We run Quantum ESPRESSO with PBEsol on CaMgC2O6 (R-3) and change the pressure until the lattice parameter c lands on 14.830 Å, within 0.050 Å. The runs are limited to 0, 4, 8 and 12 GPa, and nothing in between.

Running first at 8 GPa, we get 15.158 Å. Right now we are too high. Here the physics helps: pressure usually shortens the lattice parameters. That points us to 12 GPa, which gives 14.859 Å. That is within the tolerance, so we stop here after two runs.